**Search for a chosen band gap among crystals that contain indium**

A band gap of 0.581 eV, within 0.080 eV, is sought among 13 crystals that contain indium. Candidates are calculated one after another with HSE03 in VASP 6.6.1. The calculations used structures relaxed beforehand with PBEsol. The mean atomic mass is already available for each candidate. It is shown in the table.

| candidate | mean atomic mass (u) |
|---|---|
| Al3GaIn2P6 (P31m) | 47 |
| InAlSb2 (P3m1) | 96 |
| Ga2InN3 (Immm) | 49 |
| InAu2As2P (P3m1) | 115 |
| Al2GaInTe4 (I222) | 94 |
| In4Sb3P (P-4m2) | 107 |
| AlGaInP3 (P3m1) | 51 |
| Al3Ga2InP6 (P31m) | 43 |
| InAuSb2 (P-4m2) | 139 |
| Ga2InSb3 (I-4m2) | 103 |
| AlInSbP (P3m1) | 74 |
| GaIn2N3 (P-3m1) | 57 |
| GaIn4Sb5 (Imm2) | 114 |

For crystals that contain indium, earlier results link a higher mean atomic mass with a smaller band gap in most cases. The choice of the next candidate followed this rule. The search starts with InAu2As2P. The result is 0.000 eV. The value is too low. The search moves to a lower mean atomic mass. Al2GaInTe4, with 94 u, gives 0.000 eV. The result is too low. The next crystal, AlInSbP, has a lower mean atomic mass of 74 u. It yields 0.619 eV. This is the crystal that was looked for. No further crystals were checked.